## Density across crystals that contain silicon: locating a match

Here 15 crystals that contain silicon are searched for a density of 2.60 g/cm³, within 0.20 g/cm³. PBEsol runs in VASP take them one after another. Known in advance, the mean atomic mass of each candidate is listed below:

| candidate | structure | mean atomic mass (u) |
|---|---|---|
| W2MoSi3Ge3 | C2 | 85 |
| HfSiC2 | P-4m2 | 58 |
| NiIrSi4 | P4/mmm | 61 |
| CoPtSi2Ge2 | R-3m | 76 |
| LaMg3Si2 | P6/mmm | 45 |
| La2NiSi3 | P-6m2 | 70 |
| ZrHf3Si8 | C222 | 71 |
| Si3P4 | P-43m | 30 |
| LiSi2 | CdI2 type | 21 |
| ZrHfSi2Se8 | I-4m2 | 80 |
| LaRuSi | P6_3/mmc | 89 |
| WSi3O8 | Immm | 33 |
| TiSiSn2O8 | P3m1 | 37 |
| ZrAgSiAs | P4/nmm | 76 |
| Si6SnC | R3m | 37 |

Among crystals that contain silicon, those with a higher mean atomic mass mostly have a higher density, according to earlier results. The choice follows that.

1. To begin, ZrHf3Si8 was calculated. It gives 7.43 g/cm³.
2. Above target, so Si3P4 is chosen for its lower mean atomic mass of 30 u. It yields 2.71 g/cm³.

This is the crystal that was looked for.